Among 9 crystals that contain strontium, I looked for one with a net spin moment per atom of 0.47 μB (within 0.02 μB), calculating candidates one by one with WC in SIESTA. The table below gives the volume per atom of the candidates, taken from earlier calculations.

| candidate | volume per atom (Å³) |
|---|---|
| BaSrCoNiO5 (Pmmm) | 12.487 |
| Sr2HfRuO6 (I4/m) | 12.719 |
| SrCrO3 (cubic perovskite) | 10.839 |
| Sr2TaFeO6 (P4/mmm) | 12.351 |
| SrFeO2 (P4/mmm) | 12.984 |
| Sr2MnCoO5 (P4/mmm) | 12.075 |
| SrMn4O8 (R-3m) | 12.423 |
| Sr2CoNiO5 (P4/mmm) | 11.896 |
| BaSrMnCoO5 (Pmmm) | 12.650 |

For crystals that contain strontium, previous results indicate that the volume per atom and the net spin moment per atom tend to rise together: where the volume per atom is larger, the net spin moment per atom is mostly larger as well. This informs the order of candidates. The calculation for SrFeO2, the first candidate, gives 0.78 μB. The value is too high. Moving to a smaller volume per atom, the next candidate was Sr2TaFeO6, with 12.351 Å³, and it gave 0.38 μB. A linear estimate from the last two points places the target near a volume per atom of 12.493 Å³. The closest remaining candidate is BaSrCoNiO5, at 12.487 Å³, which yielded 0.47 μB. This crystal is accordingly the one that was being looked for, and no further candidates need to be examined.